Which of the 9 films that contain selenium reaches an ionisation energy of 6.02 eV, within 0.08 eV? We answer this by calculating candidates one at a time with r2SCAN in VASP 6.6.1. We did not relax the structures with the same method. They had been relaxed with PBE before these calculations. Previous calculations supply the band gap of each candidate. They are summarised in the following table.

```json
[
  {"candidate": "NaSbSeS(11-20)", "crystal structure": "R3m", "film": "10.2 Å", "band gap (eV)": 1.26},
  {"candidate": "Pb3TeSe2(010)", "crystal structure": "C2/m", "film": "13.4 Å", "band gap (eV)": 0.98},
  {"candidate": "Si5Se2O8(001)", "crystal structure": "–", "film": "9 Å, Se at the surface", "band gap (eV)": 2.83},
  {"candidate": "Cd3Se2S(100)", "crystal structure": "Imm2", "film": "8.6 Å", "band gap (eV)": 1.84},
  {"candidate": "La2Se2S(11-20)", "crystal structure": "P-6m2", "film": "7.0 Å", "band gap (eV)": 1.09},
  {"candidate": "Ge3SeO5(001)", "crystal structure": "–", "film": "11 Å, Se at the surface", "band gap (eV)": 1.62},
  {"candidate": "Cd2HgSeS2(11-20)", "crystal structure": "P3m1", "film": "8.5 Å", "band gap (eV)": 1.50},
  {"candidate": "Sn4PbSe5(100)", "crystal structure": "I4/mmm", "film": "8.6 Å", "band gap (eV)": 1.01},
  {"candidate": "ZnSe(110)", "crystal structure": "zinc blende", "film": "16.2 Å", "band gap (eV)": 2.05}
]
```

Within films that contain selenium, earlier results link a larger band gap to a higher ionisation energy in most cases. This relation shapes the choice of candidates.

A first run for Ge3SeO5(001) yields 6.63 eV. Since the value is too high, we picked NaSbSeS(11-20), which has a smaller band gap of 1.26 eV. The result is 4.85 eV. The last two results define a straight line that reaches the target at a band gap of about 1.50 eV. Among those left, Cd2HgSeS2(11-20) is closest (1.50 eV), and its result is 6.01 eV. This crystal meets the target within the tolerance, so no further candidates were needed after three runs.